We look for the biaxial strain in the (0001) plane that brings the volume per atom of WS2 (R3m) to 16.5 Å³, with a tolerance of 0.1 Å³, using vdW-DF-C09 calculations in SIESTA. The set of available settings is limited to -3.6, -2.4, -1.2 and 0 %.

We start at 0 %, which gives 17.4 Å³.

The value so far is too high. Since stretching a crystal usually gives it more volume, the next setting should be −2.4 %, which gives 16.8 Å³.

From a straight line through the two most recent points, the target lies near −3.6 %. At −3.6 %, the nearest available setting, the result is 16.5 Å³.

As this falls within the tolerance, we stop the search, having made three runs in total.